# MgH2 (rutile): pressure needed for a given minimum direct gap

Target: minimum direct gap of 4.72 eV for MgH2 (rutile), within 0.02 eV. Setting to vary: pressure. Calculations with PBEsol in Quantum ESPRESSO 7.5. The available settings are 0, 2.5, 5 and 7.5 GPa. Nothing in between can be run.

At 0 GPa the value is 4.40 eV.
Too low at the first run, which sat at the edge of the settings. So we can only go one way. The next run uses 5 GPa. Result: 4.62 eV.
From a straight line through the last two results: about 7.3 GPa. Nearest setting, 7.5 GPa, gives 4.71 eV.
This is within the tolerance of the target. The search ends.